To find which of 12 crystals that contain gallium reaches a maximum zone-centre phonon frequency without LO shift of 154 cm⁻¹ to within 20 cm⁻¹, candidates were calculated in turn using MACE-MPA-0 as implemented in MACE 0.3.16. Each candidate's mean atomic mass, which is known in advance, appears in the following table.

```
candidate             mean atomic mass (u)
Ca4AlGa3Si4H4 (P3m1)                  32.1
Ga2Ni3Sb2 (C2/m)                      79.9
Ga7InAs3P5 (Cm)                       61.4
Ga6AsN5 (P3m1)                        46.9
Gd2AlGaO6 (R3)                        50.7
ZnGaAgPt (F-43m)                     109.5
Al2GaIn2P5 (Cm)                       50.8
Ga3AlAs4 (P3m1)                       67.0
GaIn3P4 (Amm2)                        67.3
Ga2AsP (Pmn2_1)                       61.3
Ga2AgAsSe2 (I-4m2)                    80.0
Ga2Fe3Co3Rh2 (P4mm)                   69.0
```

For crystals that contain gallium, earlier calculations indicate that the maximum zone-centre phonon frequency without LO shift is mostly lower where the mean atomic mass is higher. The search made use of this.

1. A calculation for Ga6AsN5, the first candidate, yields 656 cm⁻¹.
2. This is too high, so a crystal with a higher mean atomic mass is taken next: Ga2AgAsSe2, with a mean atomic mass of 80.0 u. It gives 242 cm⁻¹.
3. The result lies above the target, and the search moves to a higher mean atomic mass. For ZnGaAgPt (109.5 u) the calculation yields 155 cm⁻¹.

The target is reached by ZnGaAgPt, whose value is 155 cm⁻¹.